Among 11 films that contain titanium, which one reaches a minimum direct gap of 3.33 eV, to within 0.20 eV? Candidates are calculated one by one with r2SCAN in the unnamed plane-wave code.

Earlier calculations already give the mean nearest-neighbour distance for every candidate. These values are collected in the following table.

| candidate | crystal structure | film | mean nearest-neighbour distance (Å) |
|---|---|---|---|
| Sr2TiO4(100) | I4/mmm | 7.7 Å | 2.0768 |
| TiO2(001) | Pnma | 18.1 Å | 1.8302 |
| Sr2ZrTiO6(100) | I4/m | 8.5 Å | 2.0463 |
| TiNiGe(110) | half-Heusler | 9.9 Å | 2.3755 |
| ZrTiO4(100) | Pmn2_1 | 5.8 Å | 1.8417 |
| Ti2Pt2SiGe(11-20) | R3m | 10.4 Å | 2.4897 |
| ThTi2O6(010) | C2/m | 7.6 Å | 1.8856 |
| MgTiO3(11-20) | R3c | 5.1 Å | 1.8526 |
| BaTiS4(001) | C2/c | 11.1 Å | 2.3184 |
| TiZnO3(0001) | R-3 | 4.6 Å | 1.8799 |
| Li2TiF6(001) | P4_2/mnm | 18.1 Å | 1.8910 |

Among films that contain titanium, the mean nearest-neighbour distance and the minimum direct gap have mostly moved in opposite directions in earlier results: where the mean nearest-neighbour distance is larger, the minimum direct gap is usually smaller. The search uses this as a guide.

I start with Sr2TiO4(100), which gives 3.05 eV. That is too low, so the next candidate should have a smaller mean nearest-neighbour distance: Sr2ZrTiO6(100), with 2.0463 Å. It gives 3.36 eV. So this is the crystal that fits the target of 3.33 eV. The search ends after two runs.